A target minimum direct gap among crystals of two elements

Using VASP and r2SCAN0, the minimum direct gap of 14 crystals of two elements is calculated one candidate at a time until a value of 6.82 eV within 0.20 eV is found. Before these calculations, the structures were relaxed with r2SCAN. The table below lists the known mean atomic mass of each candidate.

```json
[
  {"candidate": "ZnTe", "structure": "wurtzite", "mean atomic mass (u)": 96.49},
  {"candidate": "BeO", "structure": "P4_2/mnm", "mean atomic mass (u)": 12.51},
  {"candidate": "NiF2", "structure": "P4_2/mnm", "mean atomic mass (u)": 32.23},
  {"candidate": "GaS", "structure": "Pnnm", "mean atomic mass (u)": 50.89},
  {"candidate": "MgO", "structure": "NiAs type", "mean atomic mass (u)": 20.15},
  {"candidate": "MgTe", "structure": "wurtzite", "mean atomic mass (u)": 75.95},
  {"candidate": "CdS", "structure": "zinc blende", "mean atomic mass (u)": 72.23},
  {"candidate": "ZnS", "structure": "zinc blende", "mean atomic mass (u)": 48.72},
  {"candidate": "Al2Ru", "structure": "Fddd", "mean atomic mass (u)": 51.68},
  {"candidate": "AlN", "structure": "zinc blende", "mean atomic mass (u)": 20.49},
  {"candidate": "InS", "structure": "Pnnm", "mean atomic mass (u)": 73.44},
  {"candidate": "HgS", "structure": "zinc blende", "mean atomic mass (u)": 116.33},
  {"candidate": "CoF2", "structure": "P4_2/mnm", "mean atomic mass (u)": 32.31},
  {"candidate": "Si7C", "structure": "I-42m", "mean atomic mass (u)": 26.08}
]
```

A trend is known from earlier results for crystals of two elements: a higher mean atomic mass mostly goes with a smaller minimum direct gap. It is applied here to guide the choice.

The search starts with InS, which gives 3.47 eV.

A lower mean atomic mass is sought because the last value is too low. The candidate CoF2 (32.31 u) is taken and gives 6.57 eV.

By linear estimate, the target corresponds to a mean atomic mass of about 28.99 u. The next candidate is therefore Si7C, whose mean atomic mass is 26.08 u. It gives 1.73 eV.

A step away from the target is seen for Si7C, against the rule of thumb. The mean atomic mass is thus not all that matters. The search is resumed. With the result too low, BeO is calculated next, as its mean atomic mass of 12.51 u is lower. The value obtained is 10.44 eV.

The last two results, joined by a straight line, point to a mean atomic mass of about 18.15 u. The candidate MgO, with 20.15 u, lies closest and gives 7.56 eV.

A straight line through the last two results puts the target at a mean atomic mass of about 22.11 u. Of the remaining candidates, AlN comes nearest (20.49 u) and gives 6.69 eV.

The target of 6.82 eV is met, so this is the crystal that was looked for.